The goal is a band gap of 4.610 eV for Zr2HfO6 (C2), within 0.002 eV. We vary the strain along [001] under uniaxial stress and calculate with PBE in SIESTA 5.4.2. Calculations are available only at -3, -2, -1 and 0 %.

A first run at 0 % yields 4.615 eV.

The search began at an end of the available settings. That result exceeds the target. The next candidate is −1 %, on the only side left. It yields 4.610 eV.

The result lies within the tolerance. The search ends after two runs.